The task is to find the share of Ta replaced by Nb at which the density of Ta2O5 (Cmmm) reaches 5.670 g/cm³, within 0.200 g/cm³. We answer this with PBEsol calculations in Quantum ESPRESSO. Only the settings 0, 25, 50, 75 and 100 % can be used for runs.

At 75 %, the first calculation gives 5.344 g/cm³. The value is too low. With only one run we cannot tell the direction, so we try 100 % next and get 4.592 g/cm³.

Moving that way made things worse, so the next run is at 50 %, on the opposite side. It yields 6.094 g/cm³. At this point the search has run out of settings to try. The results for 50 % and 75 %, which sit next to each other, lie on either side of 5.670 g/cm³, but both fall outside the tolerance. We report 75 % as the closest, with 5.344 g/cm³, and note that linear interpolation would place the target near 64 %.